Co2CuRu (Imm2): setting the net spin moment per atom by strain along [010] under uniaxial stress

The question is which strain along [010] under uniaxial stress brings the net spin moment per atom of Co2CuRu (Imm2) to 0.725 μB, within 0.004 μB. Calculations with PBEsol in GPAW 26.7.0 answer it. Runs are possible only at -4.5, -3, -1.5 and 0 %.

The first run, at 0 %, gives 0.757 μB. The first setting lay at the edge of the range. The resulting value was too high. The search could only continue in one direction. It continued with −1.5 %. The value there is 0.724 μB. This is within the tolerance. The search ends.